Objective: one of 14 crystals that contain lead with a volume per atom of 16.2 Å³, to within 1.0 Å³. Method: PBE in VASP, one candidate per run.

Known values of mean atomic mass for all candidates are as follows.

| candidate | structure | mean atomic mass (u) |
|---|---|---|
| CaPbB4C4 | I422 | 33.9 |
| BaSn2PbO6 | Pmm2 | 67.8 |
| Zn2PbAs | Pm | 103.2 |
| CsPbCl2F | Cmmm | 86.0 |
| AuPdPb8 | C222 | 196.1 |
| Zr2TiPb3O9 | Amm2 | 66.4 |
| Au2SnPbO4 | P-3m1 | 98.0 |
| LiOsPb2O6 | Fm-3m | 70.8 |
| PbSO3 | P2_1/m | 57.5 |
| SnPb3 | R3m | 185.1 |
| LaAl2Pb2 | P-3m1 | 121.5 |
| SiSn2Pb5 | P3m1 | 162.7 |
| SnPbSe2 | R-3m | 121.0 |
| Co4Pd8PbSb3 | Pmm2 | 103.7 |

Earlier results for crystals that contain lead show that a higher mean atomic mass mostly accompanies a larger volume per atom. This trend guides the choice of candidates.

For AuPdPb8, the first candidate, the calculated volume per atom is 29.5 Å³.

This is above the target, so the next candidate has a lower mean atomic mass: LaAl2Pb2, with a mean atomic mass of 121.5 u. It gives 29.0 Å³.

Since the result is too high, the next candidate has a lower mean atomic mass. PbSO3, with 57.5 u, gives 15.4 Å³.

This crystal meets the criterion. The search ends after three runs.